Crystal selection by shear modulus among crystals that contain hafnium

Among 8 crystals that contain hafnium, a crystal with a shear modulus of 104 GPa (tolerance 3 GPa) is sought. Each candidate is calculated separately with rev-vdW-DF2 in CP2K.

Earlier calculations give the following values of volume per atom for the candidates.

\begin{tabular}{lr}
\hline
candidate & volume per atom (Å³) \\
\hline
HfTaGe2 (P4/mmm) & 19.040 \\
HfRu (CsCl type) & 16.864 \\
ZrHfSe2S2 (P3m1) & 23.493 \\
HfSnS4 (P3m1) & 22.887 \\
HfPtS4 (P2/m) & 20.065 \\
Hf3SeS5 (P31m) & 22.114 \\
HfTaC2 (P4/mmm) & 11.567 \\
HfSeS (P-3m1) & 23.582 \\
\hline
\end{tabular}

Among crystals that contain hafnium, a larger volume per atom has mostly gone with a lower shear modulus in earlier results. The next candidate is chosen on this basis.

For HfSeS, the first crystal calculated, the shear modulus comes out as 26 GPa. The value is too low. HfPtS4, with its smaller volume per atom of 20.065 Å³, is calculated next and yields 24 GPa. Contrary to the guiding assumption, HfPtS4 gives a value further from the target. Volume per atom alone does not account for the result. Further candidates are calculated. Since the value falls short of the target, the search moves to a smaller volume per atom. HfRu, at 16.864 Å³, gives 102 GPa. This is the crystal that was looked for. No further candidates are examined.